We determine the pressure at which the lattice parameter a of CdSiN2 (R3m) reaches 3.10 Å, within 0.01 Å, using PBE calculations in VASP. Calculations are available only at 0, 4, 8 and 16 GPa.

A first run at 0 GPa returns 3.17 Å. It is known that pressure usually shortens the lattice parameters. As the result was too high, the search moved to 4 GPa and obtained 3.13 Å. A straight line through the two most recent points meets the target near 7.0 GPa. The run at 8 GPa, the nearest possible setting, yields 3.10 Å. The search ends at 8 GPa, where the result, 3.10 Å, agrees with 3.10 Å within the tolerance.